**Picking one of the crystals that contain scandium by its maximum zone-centre phonon frequency without LO shift**

We have 12 crystals that contain scandium to choose from. We want one with a maximum zone-centre phonon frequency without LO shift of 336 cm⁻¹, give or take 20 cm⁻¹. Each candidate is calculated in turn with PET-MAD-S 1.6 in UPET 0.3.1. We already know the volume per atom of each candidate from earlier calculations:

```
candidate          volume per atom (Å³)
ScS (rock salt)                    17.7
ScTi2N3 (Immm)                     10.1
Sc2GaN3 (P-3m1)                    10.6
Sc4Cu4Se7S (Imm2)                  23.7
ScTaP2 (P6_3/mmc)                  17.1
Sc2AlInN4 (P4mm)                   11.0
YSc4GaN6 (Cmmm)                    11.7
YSc5N6 (P2/m)                      11.8
Sc2SnSe4 (I-4m2)                   25.3
ScSb2S4I (P4/mmm)                  31.5
ScBSe3 (R-3c)                      22.5
Sc3ZrN4 (Pm-3m)                    11.5
```

Among crystals that contain scandium, a larger volume per atom mostly goes with a lower maximum zone-centre phonon frequency without LO shift, according to earlier results. That helps us pick the next candidate.

First candidate: YSc4GaN6. Its maximum zone-centre phonon frequency without LO shift is 608 cm⁻¹. This is too high, so we go to a crystal with a larger volume per atom. That is ScBSe3, with 22.5 Å³. Its result is 718 cm⁻¹. The result for ScBSe3 moved away from the target. That goes against the rule of thumb. So the volume per atom is not all that counts. The search goes on. We are above the target. So we look for a larger volume per atom. ScSb2S4I, at 31.5 Å³, gives 280 cm⁻¹. We are below the target. So we look for a smaller volume per atom. Sc2SnSe4, at 25.3 Å³, gives 258 cm⁻¹. For Sc2SnSe4, the value went the wrong way. The rule of thumb did not hold here. The volume per atom is only part of the story, so we continue. We are below the target. So we look for a smaller volume per atom. Sc4Cu4Se7S, at 23.7 Å³, gives 336 cm⁻¹. So the search ends here, after five runs. This is the crystal we wanted.